We are looking for a crystal among 11 films that contain aluminium whose ionisation energy is 5.2 eV, to within 0.1 eV. Each candidate is calculated with PBE in Quantum ESPRESSO, one after the other. The crystal structures were relaxed beforehand with PBEsol, a different method from the one used for these values. For each candidate, the band gap is known from previous calculations, as listed below.

| candidate | crystal structure | film | band gap (eV) |
|---|---|---|---|
| AlP(110) | zinc blende | 11.6 Å | 1.25 |
| AlSb(110) | – | 13 Å, Sb at the surface | 0.63 |
| Y2Al8O15(0001) | – | 11 Å, Y at the surface | 0.53 |
| Al2SiO5(001) | Cmcm | 13.6 Å | 4.98 |
| Al3Sb2P(110) | – | 13 Å, P at the surface | 0.56 |
| ScAlIn2N4(110) | – | 9 Å, Al at the surface | 0.20 |
| AlF3(10-10) | R-3c | 7.1 Å | 6.07 |
| AlGaAsP(11-20) | – | 8 Å, As at the surface | 1.06 |
| Al3P2N(110) | – | 12 Å, N at the surface | 0.59 |
| Al3Ga2AsP4(010) | Cm | 7.8 Å | 1.25 |
| AlGaInSb3(11-20) | P3m1 | 8.9 Å | 0.72 |

For films that contain aluminium, previous results suggest that the band gap and the ionisation energy tend to rise together: a larger band gap mostly means a higher ionisation energy. The search makes use of this.

We started with AlP(110), which gives 5.7 eV.

The result is above the target, which points to a crystal with a smaller band gap. Next is AlGaInSb3(11-20) (0.72 eV), giving 4.6 eV.

From a linear estimate through the last two points, the target corresponds to a band gap near 1.01 eV. The closest candidate left is AlGaAsP(11-20), at 1.06 eV, which yields 5.2 eV.

That matches the target of 5.2 eV within the tolerance, and the search ends after three runs.